Screening of films with (001) faces by ionisation energy

Among 12 films with (001) faces, a crystal with an ionisation energy of 4.6 eV, within 0.2 eV, is sought. Calculations with PBE in Quantum ESPRESSO are carried out for one candidate after another.

Listed below, for each candidate, is the band gap as obtained in earlier calculations.

```
candidate	crystal structure	film	band gap (eV)
CaO(001)	rock salt	4.8 Å	2.59
CaWO4(001)	I4_1/a	8.6 Å	3.99
CsBSe3(001)	P2_1/c	6.1 Å	1.53
CaZnF4(001)	I4_1/a	5.6 Å	5.07
PbF2(001)	Pnma	11.5 Å	4.37
Ba2SnO4(001)	I4/mmm	13.4 Å	2.27
Y2ZrCdO6(001)	P2_1/c	8.6 Å	2.21
K3BrCl2(001)	Immm	20.7 Å	4.21
LuN(001)	rock salt	14.3 Å	0.25
Mg4ZnO5(001)	Immm	22.6 Å	1.86
Lu2Sc2SeO5(001)	–	12 Å, Se at the surface	0.53
TaAlO4(001)	C2/m	18.6 Å	3.88
```

In the earlier results for films with (001) faces, the ionisation energy was mostly higher for crystals whose band gap is larger. This trend guided the order in which candidates were examined. First, CaZnF4(001) is calculated, giving an ionisation energy of 8.2 eV. With the result too high, CsBSe3(001) is taken next, as its band gap of 1.53 eV is smaller. It gives 4.5 eV. The target 4.6 eV is thereby met, so this crystal was taken as the one looked for.